Adjusting the strain along [1-100] under uniaxial stress to reach a target volume per atom in MoPb2 (P6_422)

We look for the strain along [1-100] under uniaxial stress at which MoPb2 (P6_422) has a volume per atom of 21.223 Å³. A result within 0.010 Å³ of this counts as a match. All runs use LDA in SIESTA. To answer this, we work with a short list of settings: -2.25, -1.5, -0.75 and 0 %. No other settings can be used for the runs.

As a starting point we choose 0 %, and the calculation gives 21.363 Å³. At this point the result is too high. Here a basic fact helps us: stretching a crystal usually gives it more volume. Following it, we choose −0.75 % for the next run and obtain 21.298 Å³.

The last two runs define a straight line, and that line reaches the target near −1.62 %. The closest setting on offer is −1.5 %. It gives 21.230 Å³. We have reached 21.223 Å³ within the tolerance, and the search ends here.

For reference, here are all the runs from this example, listed in the order they were made.

| strain (%) | volume per atom (Å³) |
|---|---|
| 0 | 21.363 |
| −0.75 | 21.298 |
| −1.5 | 21.230 |